# How the volume per atom of SiO2 (P6_3/mmc) responds to share of Si replaced by Ge

The target is a volume per atom of 16.69 Å³ for SiO2 (P6_3/mmc), with a tolerance of 0.20 Å³. The setting varied is the share of Si replaced by Ge. Each run uses LDA in the unnamed code. The set of possible settings was limited to 0, 25, 50, 75 and 100 %.

At 25 %, the calculation yields 17.59 Å³. The target is lower than this. A second point at 75 % is taken to find the direction. It returns 19.42 Å³. A straight line through the last two runs reaches the target at about 0 %. The nearest available setting is 0 %. It gives 16.73 Å³. The result falls within the tolerance. In total, the search took three runs.